The biaxial strain in the (0001) plane at which the minimum direct gap of RbKAl2Ge2O8 (P3) reaches 3.47 eV, within 0.01 eV, was determined by calculations with PBE in CP2K 2026.2. Calculations are restricted to the settings 0, +1, +2 and +3 %, and no others can be run.

The first run, at 0 %, gave 3.71 eV. Since the first run already used an extreme setting and its value came out too high, the search could only continue in one direction. The next run was made at +2 %, which gave 3.56 eV. By a linear estimate through the last two runs, about +3.2 % would be needed. At +3 %, the nearest setting available, 3.47 eV was obtained. This agrees with the target of 3.47 eV within the tolerance. In total, three runs were made.